The question is which of 12 films that contain selenium has an electron affinity of 4.29 eV, within 0.06 eV. The electron affinity was calculated for one candidate at a time, with LDA in SIESTA. Before these calculations, the structures were relaxed with a different method, PBE. The table below gives the band gap of the candidates, taken from earlier calculations.

<table>
<tr><th>candidate</th><th>crystal structure</th><th>film</th><th>band gap (eV)</th></tr>
<tr><td>Zn3Cd2SeS4(11-20)</td><td>R3m</td><td>6.0 Å</td><td>2.2</td></tr>
<tr><td>Ge4Se5S3(100)</td><td>C2</td><td>5.1 Å</td><td>0.7</td></tr>
<tr><td>Zn3Se2S(11-20)</td><td>P3m1</td><td>4.0 Å</td><td>2.8</td></tr>
<tr><td>Pb2SeS(11-20)</td><td>R-3m</td><td>4.3 Å</td><td>1.6</td></tr>
<tr><td>Mg3Se2S(11-20)</td><td>P3m1</td><td>4.2 Å</td><td>3.2</td></tr>
<tr><td>Ga2Se3(010)</td><td>Cc</td><td>12.0 Å</td><td>1.2</td></tr>
<tr><td>ZnHg2SeS2(11-20)</td><td>P3m1</td><td>8.3 Å</td><td>1.2</td></tr>
<tr><td>GaCuSe2(110)</td><td>I-42d</td><td>6.0 Å</td><td>0.8</td></tr>
<tr><td>Zn2Hg3Te3Se2(11-20)</td><td>R3m</td><td>8.9 Å</td><td>1.1</td></tr>
<tr><td>ZrCdSeC(11-20)</td><td>P3m1</td><td>4.0 Å</td><td>1.2</td></tr>
<tr><td>ZnHg2Te2Se(100)</td><td>I-4m2</td><td>4.5 Å</td><td>1.4</td></tr>
<tr><td>Zn2SeS(11-20)</td><td>–</td><td>8 Å, S at the surface</td><td>2.3</td></tr>
</table>

Among films that contain selenium, a larger band gap has generally gone together with a smaller electron affinity in earlier results. The selection here is guided accordingly. The first candidate is Zn3Cd2SeS4(11-20), with a calculated electron affinity of 4.11 eV. Too low, so Pb2SeS(11-20) was next, as its band gap of 1.6 eV is smaller. The result was 3.34 eV. The result for Pb2SeS(11-20) moved away from the target, against the rule of thumb, so the band gap is evidently not all that counts. Since the result is below the target, I chose a crystal with a smaller band gap, namely Ge4Se5S3(100) (0.7 eV), which gave 4.80 eV. Draw a straight line through the last two points. It reaches the target at a band gap of roughly 1.0 eV. Zn2Hg3Te3Se2(11-20), at 1.1 eV, is the closest match left. It gives 4.30 eV. This is the crystal in question, and the search ends after four runs.